This part of the report searches for the biaxial strain in the plane normal to [001] that gives BaTiO3 (cubic perovskite) a volume per atom of 12.80 Å³, within 0.02 Å³, based on calculations with PBEsol in the unnamed code. Only the settings 0, +0.6, +1.2 and +1.8 % were available for the runs.

Starting at 0 %, the calculation returns 12.51 Å³.
Physics gives a clear hint here: stretching a crystal usually gives it more volume. With the value too low, the next setting to try was +0.6 %, and it produced 12.61 Å³.
A straight line through the last two runs reaches the target at about +1.74 %, so the next run was made at the nearest available setting, +1.8 %, which gives 12.81 Å³.
That is within the tolerance, so this run concluded the search.